You vary the thickness of a film with (010) faces for Ta2NbCN2 (Amm2) until its mean nearest-neighbour distance comes to 2.071 Å within 0.004 Å. The calculations run in VASP with r2SCAN. For this task, you pick your runs from 4.6, 9.2, 13.7 and 18.3 Å and from nothing else.

At 13.7 Å, the first calculation yields 2.064 Å.

That is too low, and one run does not show which way to go, so the second run uses 18.3 Å. It gives 2.073 Å.

This lies within the tolerance, so the search stops.